# Finding the share of Al replaced by Ga that gives Al2InN3 (Cmc2_1) a chosen formation energy

For Al2InN3 (Cmc2_1), the question is which share of Al replaced by Ga brings the formation energy to -0.83 eV/atom within 0.03 eV/atom. Calculations with PBEsol in the unnamed plane-wave code were used to find out. Because the available runs cover just 0, 25, 50, 75 and 100 %, the question can only be answered to the resolution of these settings.

The search began with a run at 100 %, giving -0.38 eV/atom.

The first run used the setting at one end of the available range, and the value it gave was too high. This meant that only the settings on one side of it were left to try, so the next run used 75 %, which gave -0.53 eV/atom.

A linear estimate from the last two runs puts the target at roughly 25 %, so the next run was at 25 %, the closest setting available. It gives -0.82 eV/atom.

The result is within the tolerance of the target, so the search finished after three runs.